# Picking a crystal by its band gap from crystals of space group Cm

Among 12 crystals of space group Cm, which reaches a band gap of 0.861 eV to within 0.200 eV? VASP calculations with HSE06, one candidate at a time, will tell. Relaxation of the structures had been done earlier, with PBEsol.

The table gives the known mean atomic mass of every candidate.

| candidate | mean atomic mass (u) |
|---|---|
| Li2HgSiTeSe3 | 76 |
| Hg2SeS | 128 |
| AlIn3As4 | 84 |
| Ga3In3As2P4 | 69 |
| ZrTiO4 | 34 |
| Sn4Te3S5 | 85 |
| Al3In3Sb2As2P2 | 73 |
| Sc2GaIn3N6 | 49 |
| Zn3GeO4 | 42 |
| Ba3HfAl2O8 | 55 |
| Ga3In3As4P2 | 76 |
| ScGaIn2N4 | 50 |

Earlier results for crystals of space group Cm show that those with a higher mean atomic mass mostly have a smaller band gap. This guides the choice of candidates.

Starting with Ba3HfAl2O8, the band gap comes out at 4.305 eV. Since that is too high, Sn4Te3S5, with a higher mean atomic mass of 85 u, is next. Result: 0.000 eV. The value falls short of the target, so the next candidate has a lower mean atomic mass. Ga3In3As2P4, at 69 u, gives 1.232 eV. The linear estimate is a mean atomic mass of about 74 u. Of the remaining candidates, Al3In3Sb2As2P2 comes closest with 73 u, and it gives 1.338 eV. The result for Al3In3Sb2As2P2 moved away from the target, against the rule of thumb, so the mean atomic mass is not all that matters. Since that is too high, AlIn3As4, with a higher mean atomic mass of 84 u, is next. Result: 0.981 eV. This crystal is the one sought, and the search ends here.